**Finding the strain along [100] under uniaxial stress that gives Ga2InAsP2 (Imm2) a chosen density**

The aim is to find the strain along [100] under uniaxial stress at which the density of Ga2InAsP2 (Imm2) reaches 4.584 g/cm³, within 0.006 g/cm³. Calculations with PBE in CP2K 2026.2 answer this. The calculations are available only at the following settings: -2.4, -1.2, 0, +1.2 and +2.4 %.

At +2.4 %, the result is 4.501 g/cm³. The last result was too low. The correction follows from the fact that stretching a crystal usually lowers its density. The next run was made at 0 %. This gave 4.558 g/cm³. A straight line through the last two runs reaches the target at about -1.1 %. The nearest available setting is -1.2 %, which gives 4.588 g/cm³. This value is within the tolerance. The search ends after three runs.